The aim is to find the biaxial strain in the plane normal to [001] at which the volume per atom of ScAl3 (Cu3Au type) reaches 16.73 Å³, within 0.04 Å³. This is determined with PBEsol calculations in the unnamed plane-wave code. Runs are available at -3, -2.4, -1.8, -1.2, -0.6 and 0 % and at no intermediate or further settings.

The first run, at -3 %, gives 16.10 Å³. It is known that stretching a crystal usually gives it more volume. With the current value too low, this points to -2.4 % as the next setting. The run gave 16.26 Å³. A linear estimate based on the last two runs gives -0.64 %. This is rounded to the nearest available setting, -0.6 %, which gives 16.73 Å³. This is sufficiently close to the target of 16.73 Å³, so the search ends after three runs.